**Locating the biaxial strain in the (100) plane that yields a desired volume per atom for CoNi3B2 (C2)**

We determine the biaxial strain in the (100) plane at which CoNi3B2 (C2) attains a volume per atom of 8.680 Å³ to within 0.010 Å³, using MACE-MPA-0 in MACE 0.3.16. Only the settings -3.6, -2.4, -1.2 and 0 % are admissible for the calculations.

A first calculation at 0 % returns 8.774 Å³.

-1.2 % is chosen next because the value is too high and stretching a crystal usually gives it more volume. This run gives 8.680 Å³. No further adjustment is required, as this result meets the tolerance.